Task: find which of 14 crystals of space group R3m that contain oxygen has a longitudinal speed of sound of 6.30 km/s within 0.10 km/s, calculating the longitudinal speed of sound with MACE-MPA-0+D3(BJ) in MACE 0.3.16 for one candidate at a time.

The table gives the known mean atomic mass for every candidate.

| candidate | mean atomic mass (u) |
|---|---|
| ZrGe2SnO6 | 45.1 |
| InAgPt3O8 | 72.0 |
| ScZnAlO4 | 28.8 |
| Mg4Zn3O7 | 29.0 |
| MgZn2CdO4 | 41.4 |
| SrTiO3 | 36.7 |
| LiBrO3 | 27.0 |
| AlInCdO4 | 45.5 |
| Zn2Ga2CdO6 | 43.5 |
| Zn2Al2CdO6 | 35.7 |
| Sc2Zn2CdO6 | 39.0 |
| Mg2Zn5O7 | 34.8 |
| ScZn3InO6 | 41.1 |
| ScAgPt3O8 | 66.6 |

For crystals of space group R3m that contain oxygen, earlier results link a higher mean atomic mass mostly to a lower longitudinal speed of sound. The next candidate is picked accordingly.

First: ScZnAlO4, giving 6.76 km/s. The result is too high. Zn2Al2CdO6, with the higher mean atomic mass of 35.7 u, follows and gives 6.37 km/s. This matches 6.30 km/s within the tolerance, so this crystal is the one looked for.